## Adjusting the strain along [001] under uniaxial stress to obtain a chosen mean nearest-neighbour distance for ZnSe (zinc blende)

At which strain along [001] under uniaxial stress does the mean nearest-neighbour distance of ZnSe (zinc blende) come to 2.448 Å, within 0.001 Å? This is determined here by calculations with r2SCAN, carried out in the unnamed plane-wave code. Only the settings -3, -1.5, 0, +1.5 and +3 % were available for the runs.

A first calculation at +1.5 % returns 2.457 Å.

At this point the result is too high. It is known that stretching a crystal usually moves its atoms apart. This points the search toward 0 %, where the value is 2.453 Å.

A linear estimate from the last two results places the target near −1.9 %, so the next run is at −1.5 %, the closest available setting. It yields 2.450 Å.

From the last two runs, a linear estimate puts the target at about −2.5 %. The closest setting available is −3 %, and there the result is 2.448 Å.

That value is close enough to the target of 2.448 Å, and no further runs are needed.